# Screening films that contain cadmium for a specified electron affinity

Which of these 12 films that contain cadmium reaches an electron affinity of 3.575 eV, within 0.040 eV? Candidates are calculated singly with PBEsol in VASP. From earlier calculations, the candidates have the following values of band gap.

```
candidate           crystal structure                    film  band gap (eV)
Cd3TeSeS(11-20)                  P3m1                   8.7 Å          1.390
CdHg4S5(100)                     Imm2                   6.2 Å          1.014
Cd2HgF6(100)                     Immm                   7.7 Å          2.061
CdPbSeS(11-20)                    R3m                   4.0 Å          1.700
ZnCdSeS(010)                   Pmc2_1                  21.1 Å          1.224
MgCd4Te2Se3(11-20)                R3m                   4.4 Å          2.102
CdCu2SiTe4(100)                 I-42m                  15.2 Å          0.613
Cd2H2BrClO2(11-20)               P3m1                   9.2 Å          2.603
ZnCdSe2(010)                       Cm                   4.1 Å          2.391
Cd2Si2SbP3(11-20)                   –  8 Å, Sb at the surface          0.396
ZnCdHgSe3(11-20)                 P3m1                   4.2 Å          1.721
Zn2CdSe3(10-10)                P6_3mc                  10.6 Å          1.317
```

Guide: in earlier results for films that contain cadmium, the electron affinity is mostly smaller where the band gap is larger.

The first candidate is Cd2Si2SbP3(11-20), with an electron affinity of 4.415 eV. Since the value is too high, Cd3TeSeS(11-20) follows, its band gap being larger at 1.390 eV. It yields 4.184 eV. This is too high, so a crystal with a larger band gap comes next: MgCd4Te2Se3(11-20), with a band gap of 2.102 eV. It gives 3.589 eV. Its value matches 3.575 eV within the tolerance, so this is the crystal looked for.